## Setting the density of states near the Fermi level of YAuSn (P6_3mc) through the choice of thickness of a film with (10-10) faces

Calculations with r2SCAN in VASP 6.6.1 determine at which thickness of a film with (10-10) faces the density of states near the Fermi level of YAuSn (P6_3mc) reaches 0.88 states/eV per atom within 0.03 states/eV per atom. Prior to these calculations, the structures were relaxed with PBE. Calculations are available only at 4.1, 8.2, 12.2 and 16.3 Å.

We start at 12.2 Å, which gives 0.42 states/eV per atom. The result is below the target. To find the direction, a second run is made at 4.1 Å, which gives 0.88 states/eV per atom. This meets the target within tolerance, which ends the search.